This section seeks the strain along [110] under uniaxial stress at which Hf2TiC2N (I4mm) attains a mean nearest-neighbour distance of 2.1913 Å, to within 0.0070 Å, using PBEsol as implemented in VASP. Calculations are available only at -4.5, -3, -1.5 and 0 %, so the answer can be given only in terms of these settings.

The search begins at 0 %, where the calculation yields 2.2087 Å. It is established that stretching a crystal usually moves its atoms apart. As the value found up to this point is too high, the search continued at −1.5 %, where the calculation gave 2.2046 Å. The change went the right way without going far enough, so a run further along, at −3 %, follows. It gives 2.1710 Å. Since the target of 2.1913 Å falls between the results at −3 % and −1.5 %, two adjacent settings, and neither is within the tolerance, the search concludes without a match. The nearer of the two is −1.5 %, which gave 2.2046 Å, and a linear interpolation suggests that the target would be reached near −2.1 %.